# Searching crystals with the wurtzite structure for a target lattice parameter c

Which of 14 crystals with the wurtzite structure has a lattice parameter c of 5.2904 Å, within 0.0800 Å? We calculate the lattice parameter c for one candidate at a time, with SevenNet-0+D3(BJ) in SevenNet 0.13.0. For all candidates the mean atomic mass is known in advance. Here it is:

\begin{tabular}{lr}
\hline
candidate & mean atomic mass (u) \\
\hline
AlN & 20 \\
GaP & 50 \\
ZnSe & 72 \\
GaN & 42 \\
ZnS & 49 \\
SiC & 20 \\
LiBr & 43 \\
ZnO & 41 \\
InAs & 95 \\
BP & 21 \\
InN & 64 \\
GaAs & 72 \\
ZnTe & 96 \\
CdS & 72 \\
\hline
\end{tabular}

Earlier results for crystals with the wurtzite structure show that those with a higher mean atomic mass mostly have a larger lattice parameter c. We use this to guide the choice.

The first candidate is GaAs. Its lattice parameter c comes out as 6.6115 Å.

Above the target. Next comes BP, with a lower mean atomic mass of 21 u. It gives 5.2676 Å.

That matches the target of 5.2904 Å, and we stop here after two runs.